The task is to find the biaxial strain in the (001) plane that brings the volume per atom of ZnCd2S3 (I-4m2) to 23.79 Å³ within 0.08 Å³. To this end, calculations were performed with Stillinger-Weber in LAMMPS 22 Jul 2025. The available settings are limited to -3, -1.5, 0, +1.5 and +3 %, and calculations at intermediate values are not possible.

The initial run was made at 0 % and produced 23.00 Å³. It is established that stretching a crystal usually gives it more volume. Given that the value so far is too low, the next setting to examine is +1.5 %, and its result is 23.38 Å³.

A straight line through the last two runs reaches the target at about +3.1 %. The nearest available setting is +3 %, which gave 23.75 Å³. This value agrees with the target of 23.79 Å³ within the tolerance, and the search ends here.

A summary of every run described above follows, listed in the order in which the runs were completed.

```
strain (%)  volume per atom (Å³)
0                          23.00
1.5                        23.38
3                          23.75
```